We seek the strain along [010] under uniaxial stress at which the mean nearest-neighbour distance of Zn3TeSeS (Imm2) reaches 2.4557 Å within 0.0009 Å, using calculations with Stillinger-Weber in LAMMPS. Calculations are available only at -3, -1.5, 0, +1.5 and +3 %.

At -3 %, the first run yields 2.4484 Å. The value so far is too low. Since stretching a crystal usually moves its atoms apart, the next setting is -1.5 %, which gives 2.4533 Å. Continuing in the same direction to +1.5 % gives 2.4605 Å, as the last step was not large enough. A straight line through the last two runs reaches the target at about -0.5 %. The nearest available setting, 0 %, gives 2.4577 Å. The target of 2.4557 Å falls between the results for -1.5 % and 0 %, two adjacent settings, and no available setting reaches it within tolerance. The closest run is 0 %, giving 2.4577 Å. Straight-line interpolation puts the target at roughly -0.7 %.